Runs with PBE+D3(BJ) in GPAW 26.7.0 determine the number of layers at which GaSe (P6_3mc) has a minimum direct gap of 1.13 eV, within 0.05 eV. Only the settings 1, 2, 3 and 4 layers are available for this search.

At 1 layer, the first calculation gives 2.16 eV. The first result, from a setting at the end of the range, lies above the target. The remaining settings all lie on one side, and the search picks 2 layers from them. This run returns 1.55 eV.

The last step moved the right way but not far enough, so the next run goes further, to 3 layers. It gives 1.30 eV. The value moved toward the target without reaching it. A run further on, at 4 layers, gives 1.15 eV. The value falls within the tolerance of the target, which ends the search.